# Which of the crystals that contain nitrogen has the wanted effective hole mass?

Task: which of 11 crystals that contain nitrogen has an effective hole mass of 0.355 mₑ, within 0.040 mₑ? We calculate the effective hole mass with r2SCAN in the unnamed plane-wave code, one candidate at a time.

For each candidate, the band gap is known from earlier work. Here are the values.

| candidate | band gap (eV) |
|---|---|
| Sc3InN4 (P-6m2) | 1.71 |
| YAl3Ga2N6 (Cm) | 2.92 |
| MgGeN2 (I-42d) | 3.19 |
| AlIn7N8 (Cm) | 0.45 |
| Al2GaInN4 (P-4m2) | 2.19 |
| ScBN2 (Pmc2_1) | 1.79 |
| Cu2SeC2SN2 (Pm) | 2.29 |
| Sc6AlGa3N10 (Amm2) | 0.80 |
| LiCSN (R3m) | 4.77 |
| Al3Si5N9O (Pbcm) | 1.88 |
| SnPN3 (Amm2) | 1.91 |

For crystals that contain nitrogen, earlier results show that a larger band gap mostly goes with a larger effective hole mass. We use this to pick the next candidate. For Al2GaInN4, the first candidate, the effective hole mass is 0.518 mₑ. This is too high. So we pick a crystal with a smaller band gap: ScBN2, with 1.79 eV. It gives 0.744 mₑ. For ScBN2, the value went the wrong way. The rule of thumb does not hold here. The band gap is not the only factor. The search goes on. Since the value is too high, we picked Sc6AlGa3N10, which has a smaller band gap of 0.80 eV. The result is 0.341 mₑ. This matches the target of 0.355 mₑ. The search ends here.